Find one of 12 crystals that contain bismuth whose maximum zone-centre phonon frequency without LO shift is 250.1 cm⁻¹, within 30.0 cm⁻¹. You compute the candidates one after another using LDA in SIESTA. Here is the known mean atomic mass of each candidate.

| candidate | structure | mean atomic mass (u) |
|---|---|---|
| Zn2BiBr | P3m1 | 104.9 |
| GaInBiSb | R3m | 128.8 |
| CsZn4Bi2As | P4/mmm | 110.9 |
| GaAg2BiO4 | P-3m1 | 69.8 |
| Ba2TaBiO6 | I4/m | 76.1 |
| BiTe | rock salt | 168.3 |
| InBi2BrO4 | P4/mmm | 84.6 |
| AlGaBiP | Pmm2 | 84.2 |
| Sr2TaBiO6 | P4/mmm | 66.1 |
| BiSbTe3 | P2/m | 142.7 |
| Mg3Bi2 | P-3m1 | 98.2 |
| Pt2Bi2Te5 | P-3m1 | 160.7 |

For crystals that contain bismuth, previous calculations show that mean atomic mass and maximum zone-centre phonon frequency without LO shift mostly move in opposite directions. A higher mean atomic mass thus points to a lower maximum zone-centre phonon frequency without LO shift, and we choose accordingly.

1. You start with CsZn4Bi2As, which gives 176.8 cm⁻¹.
2. Since the value falls short of the target, Mg3Bi2 comes next, with a lower mean atomic mass of 98.2 u. It gives 235.3 cm⁻¹.

Mg3Bi2 yields 235.3 cm⁻¹ and meets the target. This takes two runs in total.